Our aim was to tune the pressure until the density of SiC (P6_3mc) came within 0.008 g/cm³ of 3.264 g/cm³. All runs were done in GPAW with r2SCAN. Only the settings 0, 3, 6 and 9 GPa were possible for the runs.

We started at 0 GPa and got 3.203 g/cm³. So far the value is too low. We know that pressure raises the density, so the next step was 6 GPa, which gave 3.285 g/cm³. The target lies between the results at 0 GPa and 6 GPa, so we tried 3 GPa, which lies between them. It gives 3.245 g/cm³. So the search ends without a match. The results for the neighbouring settings 3 GPa and 6 GPa bracket 3.264 g/cm³, but both are outside the tolerance. We report 3 GPa, which is closest with 3.245 g/cm³. A straight-line estimate between the two gives about 4.4 GPa.